## A target density among crystals of space group C2/m

We search 13 crystals of space group C2/m for a density of 5.1 g/cm³ within 0.1 g/cm³, calculating each candidate separately with LDA in SIESTA. The table below lists the mean atomic mass of each candidate, which is already known.

| candidate | mean atomic mass (u) |
|---|---|
| Hf3SiSe8 | 99.6 |
| SiSn3Se8 | 84.7 |
| HfO2 | 70.2 |
| KTl2Bi3S6 | 105.6 |
| PtSnS4 | 73.7 |
| ZnSiO3 | 28.3 |
| HfTi3O8 | 37.5 |
| ZrHfSe4 | 97.6 |
| ZnSnO3 | 46.4 |
| Mg2ZnC3N6 | 19.5 |
| MgCd6O7 | 57.9 |
| PdPtSe2 | 114.9 |
| PdSb2S6 | 60.3 |

Earlier results for crystals of space group C2/m show that those with a higher mean atomic mass mostly have a higher density. This guides the choice among the candidates. The first candidate is HfO2, with a density of 8.4 g/cm³. To bring the value down, the next candidate is Mg2ZnC3N6, with a lower mean atomic mass of 19.5 u. It gives 3.1 g/cm³. A linear estimate through the last two results gives a mean atomic mass of about 38.6 u for the target. HfTi3O8, at 37.5 u, comes closest among those left and yields 5.9 g/cm³. A linear estimate from the last two results places the target near a mean atomic mass of 32.4 u. The closest remaining candidate is ZnSiO3, at 28.3 u, which yields 5.1 g/cm³. The result falls within the tolerance of the target, so this crystal is the one sought, found after four runs.